The aim is to find the strain along [001] under uniaxial stress at which the density of Ba2ZrTiO6 (P4/mmm) reaches 6.06 g/cm³, within 0.01 g/cm³. This is determined by calculations with r2SCAN in VASP 6.6.1. Calculations are available only at -1, 0, +1 and +2 %.

An initial calculation at 0 % resulted in 6.13 g/cm³. Because stretching a crystal usually lowers its density, a result that is too high indicates on which side the next setting lies. +2 % was therefore run, giving 6.06 g/cm³. The target of 6.06 g/cm³ is thereby met within the tolerance, and the search was stopped.